Which of 17 crystals that contain carbon has a density of 2.50 g/cm³, within 0.30 g/cm³? To answer this, the density was calculated for one candidate at a time with rev-vdW-DF2 in VASP. The mean atomic mass is already known for every candidate and is listed below.

```
candidate    structure  mean atomic mass (u)
GeSn3C6            R3m                 50.08
Ge3Sn4Pb4C5       P3m1                 98.85
Ge2C3              R3m                 36.26
SnAs2Se5C         P3m1                 75.05
Zr2CN           P4/mmm                 52.12
GeSn4C3            R3m                 72.94
In4GeC2            R3m                 79.42
TaSnPbC            R3m                129.72
Si2Te5SeC         P3m1                 87.24
TiWCN              R3m                 64.43
SnPbCO             R3m                 88.48
NbSi3C4           P3m1                 28.15
CO2               Pbcn                 14.67
Si4SnPbC4         P3m1                 48.63
GePb2C            P3m1                124.76
Hf4Ge3Sn2C3       P3m1                100.44
FeC2S2N2          C2/m                 24.57
```

The choice of candidates was guided by earlier results for crystals that contain carbon, in which those with a higher mean atomic mass mostly show a higher density.

The first candidate is GeSn4C3, with a calculated density of 6.37 g/cm³.

Too high. A crystal with a lower mean atomic mass is chosen, CO2 (14.67 u), and gives 1.68 g/cm³.

Next, FeC2S2N2 is chosen, since its mean atomic mass of 24.57 u lies nearest to 24.86 u, where a straight line through the last two results meets the target. It gives 2.53 g/cm³.

This crystal is therefore the one sought, and the search ends here.